This section searches for the strain along [100] under uniaxial stress that gives Al2In2Sb2AsP (Pmm2) a mean nearest-neighbour distance of 2.541 Å, with a tolerance of 0.001 Å. All runs use PET-MAD-S 1.6, as implemented in UPET 0.3.1. Calculations are available only at -4.5, -3, -1.5 and 0 %.

The first run, at 0 %, gives 2.556 Å. Given that stretching a crystal usually moves its atoms apart and that the present value is too high, the next run uses -3 %. Its result is 2.541 Å. The result lies within the tolerance, so the search stops here.